Screening crystals that contain tellurium for a chosen band gap

This search covers 12 crystals that contain tellurium. The target is a band gap of 1.599 eV, within 0.090 eV, and each candidate gets its own HSE06@PBE run in GPAW 26.7.0. The structures were relaxed beforehand with LDA.

We already have the mean atomic mass for each crystal, listed below.

| candidate | structure | mean atomic mass (u) |
|---|---|---|
| Cs2Zn3TeN2 | P6/mmm | 77 |
| Tl2TeCl6 | Fm-3m | 83 |
| Cs2TeCl6 | Fm-3m | 67 |
| Pb2TeSe | R-3m | 155 |
| CdTe | wurtzite | 120 |
| YInAg2Te4 | P222_1 | 116 |
| ZnCdTe2 | P-4m2 | 108 |
| Mg3ZnTeSe3 | P1 | 63 |
| Na2TeH2O | Pm | 32 |
| Pb3TeSeS | P3m1 | 143 |
| WTeO6 | P4mm | 51 |
| Zn2TeSe | P3m1 | 84 |

Among crystals that contain tellurium, mean atomic mass and band gap mostly move in opposite directions: a higher mean atomic mass tends to mean a smaller band gap. This guides our choice. The search begins with Pb2TeSe. The result is 0.669 eV. This is too low, so we pick a crystal with a lower mean atomic mass: YInAg2Te4, at 116 u. It gives 1.598 eV. This crystal is the one we were looking for.